# The band gap of Ca2TaAlO6 (I4/m) as a function of pressure

For Ca2TaAlO6 (I4/m), which pressure brings the band gap to 4.14 eV, give or take 0.01 eV? We find out by running RPBE in SIESTA 5.4.2. For the structures, we relied on a prior relaxation with LDA. Calculations can be done at 0, 4, 8, 12 and 16 GPa and at no other settings.

A first run at 8 GPa comes out at 4.25 eV.

That is too high, and one run cannot tell us which way to go, so we try 0 GPa next. It gives 4.14 eV.

That is within the tolerance, so the search ends here after two runs.